For InBP2 (P-4m2), the biaxial strain in the (001) plane is sought at which the volume per atom comes to 18.75 Å³, with a tolerance of 0.04 Å³. The runs are PBE calculations performed in GPAW 26.7.0. The set of settings at which runs are possible is limited to 0, +1, +2 and +3 %.

The first run, at +2 %, gives 18.53 Å³. The current value is too low. It is known that stretching a crystal usually gives it more volume. The search therefore moves to +3 %, which yields 18.77 Å³. With this result inside the tolerance, the search ends.